Searching films with (11-20) faces for a wanted ionisation energy

Which of these 13 films with (11-20) faces has an ionisation energy of 4.94 eV, within 0.05 eV? The ionisation energy is calculated with LDA in SIESTA 5.4.2, one candidate at a time. All geometries were relaxed with PBEsol first, and the values here were calculated on those.

Earlier calculations have already provided the band gap for all candidates. They are:

```
candidate          crystal structure    film  band gap (eV)
Al2SbAs(11-20)                   R3m   4.2 Å           1.69
Zn2SeS(11-20)                    R3m   5.8 Å           2.32
AlGaInAs3(11-20)                P3m1   4.1 Å           1.71
MgTe(11-20)                 wurtzite  11.4 Å           2.70
ZnCdSeS(11-20)                  P3m1   4.0 Å           2.80
GeSnSeS(11-20)                   R3m   4.0 Å           1.03
TaNbAg2O6(11-20)                 R-3  10.9 Å           1.71
Na3LiS4(11-20)                 P-6m2  10.8 Å           1.00
Hg3Te2Se(11-20)                 P3m1   4.5 Å           1.64
ScGa2InN4(11-20)                P3m1   5.0 Å           0.99
AlGaSbP(11-20)                  P3m1   8.2 Å           1.18
PtTeS(11-20)                    P3m1   3.8 Å           0.72
AlGaIn2Sb4(11-20)               P3m1   4.5 Å           1.41
```

For films with (11-20) faces, earlier results point to a rule: a larger band gap usually means a higher ionisation energy. That guides the choice of candidates.

A first calculation for PtTeS(11-20) gives an ionisation energy of 4.82 eV.

The result is below the target, so the next candidate should have a larger band gap. ScGa2InN4(11-20), with 0.99 eV, comes out at 4.96 eV.

This crystal is the one we were after, and the search ends.